## Using share of Fe replaced by Mn to adjust the maximum atomic spin moment of LaFeSi (P4/nmm)

Calculations with PBEsol in the unnamed code are used to answer one question: at which share of Fe replaced by Mn does LaFeSi (P4/nmm) reach a maximum atomic spin moment of 1.721 μB, within 0.010 μB? The available settings are limited to 25, 50, 75 and 100 %. Other settings cannot be computed.

Our first run is at 75 %. It yields 1.640 μB. Too low. Since one run gives no direction, the next run is at 100 %, and it yields 1.722 μB.

That value is near enough to the target, so we stop after two runs. Between the runs, an interpolation places exactly 1.721 μB at about 99.7 %.